### How I found the biaxial strain in its plane for a chosen mean nearest-neighbour distance in Hf3Se2S4 (single layer)

The question is at which biaxial strain in its plane the mean nearest-neighbour distance of Hf3Se2S4 (single layer) reaches 2.5526 Å, within 0.0010 Å. I answered it with r2SCAN calculations in VASP. For this I'm restricted to runs at -1.5, -0.75, 0, +0.75 and +1.5 %.

I started at 0 % and got 2.5645 Å. The result so far is too high, and stretching a crystal usually moves its atoms apart. That points to -0.75 %, and the run there gave 2.5585 Å. A straight line through the last two runs reaches the target at about -1.49 %. The nearest setting I can use is -1.5 %, which gives 2.5529 Å. That falls inside the tolerance, and the search took three runs in total.